**Locating a wanted electron affinity among films with (110) faces**

Among 15 films with (110) faces, the search looks for an electron affinity of 2.955 eV, within 0.070 eV. Each candidate receives its own calculation with LDA in GPAW. The geometries rest on a prior relaxation with r2SCAN, a different method from the one used for the values. For each candidate, the band gap is already known from earlier calculations:

| candidate | crystal structure | film | band gap (eV) |
|---|---|---|---|
| InSb(110) | zinc blende | 9.3 Å | 0.7 |
| SnC(110) | zinc blende | 10.8 Å, H-capped | 1.6 |
| Al3As2P(110) | – | 12 Å, P at the surface | 1.0 |
| TiCoBi(110) | half-Heusler | 10.5 Å | 0.2 |
| Pb2SeS(110) | P4/mmm | 12.0 Å | 1.1 |
| SrCaTe2(110) | P4/mmm | 19.4 Å | 1.7 |
| HgTe(110) | zinc blende | 11.5 Å | 0.3 |
| AlPO4(110) | C222_1 | 10.2 Å | 5.2 |
| Al3SbAs2(110) | – | 12 Å, Sb at the surface | 0.5 |
| InAs(110) | zinc blende | 4.3 Å | 1.5 |
| CuI(110) | zinc blende | 19.0 Å | 1.3 |
| HgSe(110) | zinc blende | 6.5 Å | 0.6 |
| SiGe(110) | zinc blende | 21.8 Å, H-capped | 0.8 |
| SnPbTe2(110) | P4/mmm | 9.6 Å | 0.3 |
| ZrSnS4(110) | Imma | 7.7 Å | 0.8 |

Among films with (110) faces, a larger band gap mostly goes with a smaller electron affinity, according to earlier results. The search uses this to choose candidates.

SiGe(110) comes first and gives 3.607 eV.

Since the value lies above the target, the search picks SnC(110), whose band gap of 1.6 eV is larger. It gives 2.988 eV.

After two runs, SnC(110) reaches the target with a value of 2.988 eV.